## Which biaxial strain in the (100) plane gives TiTa2W3 (P2/m) the volume per atom I want

I wanted the biaxial strain in the (100) plane at which TiTa2W3 (P2/m) has a volume per atom of 16.690 Å³, to within 0.040 Å³. To find it, I ran PBE in VASP 6.6.1. I have -1.2, 0, +1.2 and +2.4 % to choose from when setting up runs, and nothing in between.

At 0 % the result is 16.777 Å³.

The result so far is too high. Since stretching a crystal usually gives it more volume, I moved to −1.2 %, which gives 16.588 Å³.

No available setting hits the target. The results for −1.2 % and 0 % bracket 16.690 Å³, yet both miss the tolerance. I note 0 % as the closest, at 16.777 Å³, and a linear interpolation puts the target at roughly −0.6 %.